## Tuning the band gap of NaLuS2 (R-3m) by varying the shear strain between [1-100] and [11-20]

In this example, the shear strain between [1-100] and [11-20] is sought at which the band gap of NaLuS2 (R-3m) reaches 3.32 eV, within 0.01 eV. The question is answered by calculations with HSE06@PBE in GPAW 26.7.0. For the relaxation of the crystal structures, which was done before these calculations, PBE had been used. For this question, the settings at which runs can be carried out are 0, +1.2, +2.4 and +3.6 %, and no others.

To begin with, a calculation is made at +1.2 %. It gives 3.38 eV.

Since the value is too high and the right direction is not yet known, a second run is made at 0 %. This gives 3.41 eV.

A straight line through the last two runs reaches the target at about +3.6 %. The nearest setting available is +3.6 %, where 3.31 eV is obtained.

The required accuracy has been reached, and the search is finished with three runs.